### Selecting from crystals that contain strontium by effective hole mass

Using LDA in SIESTA, we calculate the effective hole mass of 8 crystals that contain strontium one after the other until one reaches 1.29 mₑ within 0.10 mₑ. A relaxation with r2SCAN precedes these calculations and fixes the crystal structures.

Previous calculations provide the band gap of all candidates, and the following table summarizes them.

```
candidate,band gap (eV)
SrHf2Si6PbO18 (P312),3.96
SrHfSi3O9 (P-6c2),4.72
Ba2Sr2P2O (I4/mmm),0.60
Sr2Ca2BiSbO (I4mm),0.86
BaSrHfSnO6 (R-3m),2.76
Sr2ScNbO6 (P4/mmm),0.71
Sr2HfPbO6 (Fm-3m),2.39
SrCaC2O6 (Pmc2_1),4.66
```

Within crystals that contain strontium, a crystal with a larger band gap mostly also has a larger effective hole mass, according to earlier results. The choice of the next candidate rests on this.

We take Ba2Sr2P2O first and obtain an effective hole mass of 0.27 mₑ.

This result is too low, so we turn to a crystal with a larger band gap: Sr2HfPbO6, whose band gap is 2.39 eV. It gives 1.25 mₑ.

This crystal matches the target 1.29 mₑ and ends the search after two runs.